Tuning the density of Sc2InBiN4 (P4/mmm) by biaxial strain in the (001) plane

We search for the biaxial strain in the (001) plane that brings the density of Sc2InBiN4 (P4/mmm) to 7.72 g/cm³ within 0.02 g/cm³, using PBEsol in VASP. Runs are available at -2, -1, 0, +1 and +2 % and at no other setting.

The first run, at −1 %, gives 7.62 g/cm³.

It is known that stretching a crystal usually lowers its density. As the present result is too low, the search continues with −2 % and finds 7.72 g/cm³. The result lies within the tolerance, which ends the search after two runs.